# Finding the share of S replaced by Se that gives YS (rock salt) a desired density

At which share of S replaced by Se does the density of YS (rock salt) come to 5.515 g/cm³, within a tolerance of 0.060 g/cm³? To answer this, a series of PET-OMAD-S calculations was run in UPET. Calculations are available only at 0, 25, 50, 75 and 100 %, so the answer can be given only in terms of these settings.

Starting at 75 %, the first run returns 5.817 g/cm³. This value is above the target, and to find out which way to proceed a second run is made at 50 %, which gives 5.535 g/cm³. Since this agrees with the target of 5.515 g/cm³ within the tolerance, no further runs are needed.